The aim is to find the biaxial strain in the (001) plane that gives Ti2SiGeO8 (Imm2) a density of 4.864 g/cm³, within 0.009 g/cm³. This is worked out with a series of calculations using PBEsol in ABINIT. Results can be obtained for -3, -2, -1 and 0 % and nothing in between.

At 0 %, the first calculation comes out at 4.746 g/cm³.

Physics gives a clear hint here, since stretching a crystal usually lowers its density. As the value so far is too low, the next step is -2 %, which yields 4.870 g/cm³.

This meets the target of 4.864 g/cm³ within the tolerance, so no further runs are needed. In all, the search took two runs.

To hit 4.864 g/cm³ exactly, interpolation between the runs points to roughly -1.90 %.